Target: a band gap of 7.48 eV (within 0.01 eV) for Y2O3 (P-3m1). The biaxial strain in the (0001) plane is varied and each setting is calculated with GLLB-SC in GPAW. All crystal structures are those relaxed with r2SCAN before the present runs. The entries for this crystal cover 0, +0.8, +1.6 and +2.4 % and no other settings.

First run: 0 %, giving 7.54 eV. A value above the target at the end of the range leaves only one direction open. The run with +1.6 % comes next and gives 7.43 eV. A straight line through the last two runs reaches the target at about +0.87 %. The nearest available setting, +0.8 %, gives 7.48 eV. With this run the target of 7.48 eV is reached within the tolerance, after three runs in all.